Search among films that contain germanium for a target ionisation energy

Target: ionisation energy of 6.948 eV (tolerance 0.100 eV). Candidates: 8 films that contain germanium. Method: PBEsol, Quantum ESPRESSO, one candidate per run.

For each candidate, the mean nearest-neighbour distance from earlier calculations is listed below.

| candidate | crystal structure | film | mean nearest-neighbour distance (Å) |
|---|---|---|---|
| SiGePbC(11-20) | R3m | 3.8 Å | 2.04 |
| Sc2GeTe2Se2(100) | Imm2 | 11.2 Å | 2.62 |
| Si3Ge2C(100) | I-4m2 | 3.6 Å | 2.08 |
| ZnGeO3(11-20) | R3c | 10.1 Å | 1.85 |
| SiGeO4(010) | P2_1/c | 6.5 Å | 1.76 |
| Si2GeC(010) | Cm | 6.8 Å | 1.97 |
| Ge5Te2Se2S(11-20) | R3m | 4.0 Å | 2.57 |
| MgGeO3(001) | C2/c | 10.2 Å | 1.79 |

Trend used for selection, valid for films that contain germanium: a larger mean nearest-neighbour distance usually goes with a lower ionisation energy, according to earlier results.

The first candidate is Ge5Te2Se2S(11-20). Its ionisation energy is 4.737 eV. This is too low, so a crystal with a smaller mean nearest-neighbour distance is next: Si3Ge2C(100), with 2.08 Å. It gives 4.315 eV. Si3Ge2C(100) does not follow the rule of thumb: its result lies further from the target. Mean nearest-neighbour distance alone does not determine the outcome. Since the value is below the target, SiGeO4(010) is chosen for its smaller mean nearest-neighbour distance (1.76 Å). Result: 8.531 eV. A straight line through the last two results puts the target at a mean nearest-neighbour distance of about 1.88 Å. Of the candidates left, ZnGeO3(11-20) comes nearest, at 1.85 Å, and it gives 7.012 eV. This is the crystal being searched for, and the search ends.